Calculations with r2SCAN in the unnamed plane-wave code determine at which share of Si replaced by Ge the mean nearest-neighbour distance of SiO2 (P4_12_12) reaches 1.6236 Å, to within 0.0050 Å. Calculations are available only at 0, 25, 50, 75 and 100 %.

At 0 %, the first run yields 1.6123 Å. Since the first run sat at the edge of the available settings and fell short of the target, the search can move in one direction only. 50 % comes next and yields 1.6400 Å. The linear estimate from the last two runs is about 20 %. The closest setting available is 25 %, which gives 1.6252 Å. The value falls within the tolerance, and no further runs are needed.